I searched 12 films that contain selenium for a minimum direct gap of 2.31 eV, allowing 0.07 eV either way, calculating one candidate at a time with PBE in VASP.

From earlier calculations I already have the mean nearest-neighbour distance of every candidate. They are listed here:

| candidate | crystal structure | film | mean nearest-neighbour distance (Å) |
|---|---|---|---|
| Cd3TeSeS(010) | Cm | 4.4 Å | 2.5652 |
| GaCuSe2(110) | I-42d | 6.0 Å | 2.3923 |
| Te5Se(100) | C2 | 5.8 Å | 2.9732 |
| Na2Se(110) | antifluorite | 14.5 Å | 2.9153 |
| Pb5Se2S3(100) | Imm2 | 6.4 Å | 2.6985 |
| Cd3TeSe2(11-20) | P3m1 | 4.5 Å | 2.6407 |
| TlSe(101) | I4/mcm | 8.1 Å | 2.7728 |
| Zn6Se5S(010) | Cm | 18.1 Å | 2.4152 |
| Pb3Se2S(001) | Immm | 19.6 Å | 2.9638 |
| MgPbSeS(11-20) | R3m | 6.1 Å | 2.5878 |
| Zn3TeSeS(010) | Cm | 8.2 Å | 2.3899 |
| Zn4CdSeS4(11-20) | R3m | 3.9 Å | 2.3040 |

Among films that contain selenium, the earlier calculations mostly pair a larger mean nearest-neighbour distance with a smaller minimum direct gap. I applied this rule only to films that contain selenium when choosing the next candidate.

The first candidate was Pb3Se2S(001). Its minimum direct gap came out as 0.32 eV. The value lies below the target, so I went on to Zn4CdSeS4(11-20), whose mean nearest-neighbour distance is smaller (2.3040 Å). It gave 2.62 eV. A straight line through the last two results puts the target at a mean nearest-neighbour distance of about 2.3929 Å. Of the candidates left, GaCuSe2(110) comes nearest with 2.3923 Å, and it gave 1.03 eV. Following a straight line through the last two results leads to a mean nearest-neighbour distance of about 2.3212 Å. I ran Zn3TeSeS(010), the nearest remaining candidate at 2.3899 Å, and obtained 1.97 eV. After four runs, I stopped the search without a match. Judging from the results so far and the rule that guided the search, the wanted crystal should have a mean nearest-neighbour distance between 2.3040 Å and 2.3899 Å, but none of the untried candidates lies in that range. The closest result was that of Zn4CdSeS4(11-20), at 2.62 eV.